The aim is to find the biaxial strain in the (001) plane that gives Ba4Ti5PbO15 (P4/mmm) a minimum direct gap of 1.900 eV, to within 0.004 eV. Runs with PBE in VASP 6.6.1 settle the question. Runs are available only at the following settings: 0, +0.75, +1.5 and +2.25 %.

The search starts at 0 %, which gives 1.943 eV.

A first run at the edge of the range gave too high a value. There is nothing further out to try, so the search moves inward to +1.5 %, which yields 1.897 eV.

The result lies within the tolerance, and the search is finished.

An interpolation between the runs puts the point of exactly 1.900 eV at about +1.402 %.